# Finding the biaxial strain in the (001) plane at which RbMnF3 (cubic perovskite) reaches a chosen volume per atom

To see at which biaxial strain in the (001) plane RbMnF3 (cubic perovskite) attains a volume per atom of 15.273 Å³, within 0.040 Å³, we run a sequence of calculations with PBEsol in Quantum ESPRESSO. It is worth stating the constraint explicitly: the only settings available for runs are -2, -1, 0, +1 and +2 %.

The first run, at 0 %, gives 14.886 Å³. The value so far is too low. Since stretching a crystal usually gives it more volume, the next setting should lie on the side this indicates, and so we take +1 %, which gives 15.063 Å³. A linear estimate from the last two runs puts the target at roughly +2.2 %. The nearest setting is +2 %, which gives 15.248 Å³. The result is close enough to the target of 15.273 Å³, and no further runs are needed.

The following table gathers the runs from the preceding steps, kept in their original order.

| strain (%) | volume per atom (Å³) |
|---|---|
| 0 | 14.886 |
| 1 | 15.063 |
| 2 | 15.248 |